For GaInSe2 (P6_3mc), the biaxial strain in the (0001) plane is adjusted until the calculated mean nearest-neighbour distance lies within 0.001 Å of 2.569 Å. All runs use PBE+D3(BJ) in GPAW. The set of permitted settings is restricted to -1.5, -1, -0.5 and 0 %.

The search begins at −0.5 %, where the value obtained is 2.565 Å.

It is known that stretching a crystal usually moves its atoms apart. With the present value too low, the next run uses 0 % and gives 2.569 Å.

The tolerance is met, and no further runs are needed. The search took two runs.